Which of 9 crystals of four elements has a minimum direct gap of 0.969 eV, within 0.100 eV? We calculate the minimum direct gap with HSE06@PBE in GPAW 26.7.0, one candidate at a time. The crystal structures come from an earlier relaxation with PBEsol. For every candidate, we already know the mean atomic mass, listed here:

```
candidate   structure  mean atomic mass (u)
Ga3SbAsP         Imm2                    73
CsLiTa2O6       Fm-3m                    60
MgCdC2O6          R-3                    26
Li2BiSbO6          R3                    44
AlInBN3          P3m1                    32
SrAgSF         P4/nmm                    62
Ga3In2AsN4         P1                    57
Nb2ZnCdO7        Imma                    43
Sr2ZrSnO6        Pmm2                    48
```

Among crystals of four elements, a higher mean atomic mass mostly goes with a smaller minimum direct gap, as earlier results show. The search uses this to choose its candidates.

We begin with Li2BiSbO6 and obtain 3.421 eV. This is too high, so the next candidate has a higher mean atomic mass: SrAgSF, with 62 u. It gives 2.391 eV. Too high, so we pick a crystal with a higher mean atomic mass, namely Ga3SbAsP at 73 u. It yields 1.000 eV. This value meets the target of 0.969 eV, so the search has found its crystal.